# On the pressure required for a given density of PtSe2 (CdI2 type)

The aim was a density of 10.03 g/cm³ for PtSe2 (CdI2 type), to within 0.01 g/cm³, by adjusting the pressure. The calculations used PBE+D3(BJ) in VASP 6.6.1. Runs are possible at 0, 0.5, 1 and 2 GPa and at no other settings.

At 0 GPa, the calculation gives 9.88 g/cm³.

Because pressure raises the density, and the current value is too low, the appropriate next step is 0.5 GPa. The run there gives 9.96 g/cm³.

Drawing a straight line through the two most recent points puts the target near 0.94 GPa, so the next run is at 1 GPa, the closest setting available, and it yields 10.03 g/cm³.

The result is within the tolerance, which ends the search after three runs.